## Finding among crystals that contain sulfur a crystal with a given maximum zone-centre phonon frequency without LO shift

To find which of 14 crystals that contain sulfur reaches a maximum zone-centre phonon frequency without LO shift of 564.5 cm⁻¹ within 10.0 cm⁻¹, the candidates are calculated in turn with SevenNet-l3i5+D3(BJ) in SevenNet 0.13.0. Previous calculations have determined the mean nearest-neighbour distance of each candidate. These values are collected in the table below.

| candidate | mean nearest-neighbour distance (Å) |
|---|---|
| ZnHg5S6 (Pm) | 2.48 |
| SiSnS4 (P-4m2) | 2.29 |
| SrHfS3 (P4mm) | 2.57 |
| TiPtSe2S2 (Pm) | 2.43 |
| In2SeS (R3m) | 2.60 |
| SiPbS4 (P-4m2) | 2.35 |
| SiGeS4 (P-4m2) | 2.20 |
| Zn3CdHg2S6 (Cm) | 2.40 |
| Ga2CS (R3m) | 2.06 |
| P2S5 (Fdd2) | 2.01 |
| TiSiS4 (P-4m2) | 2.21 |
| Al4Se3S (P3m1) | 2.42 |
| GeSeS (P3m1) | 2.47 |
| Ga4Te2SeS (P3m1) | 2.51 |

Among crystals that contain sulfur, a larger mean nearest-neighbour distance has mostly gone with a lower maximum zone-centre phonon frequency without LO shift in earlier results. This trend guides the choice of candidates. For the first candidate, ZnHg5S6, the calculation gives 301.8 cm⁻¹. Because the value is too low, the search turns to SiGeS4, which has a smaller mean nearest-neighbour distance (2.20 Å). The calculation gives 584.3 cm⁻¹. By a straight line through the two latest results, the target lies near a mean nearest-neighbour distance of 2.22 Å. So next is TiSiS4, at 2.21 Å: 565.4 cm⁻¹. The search is complete after three runs, because this crystal matches the target within the tolerance.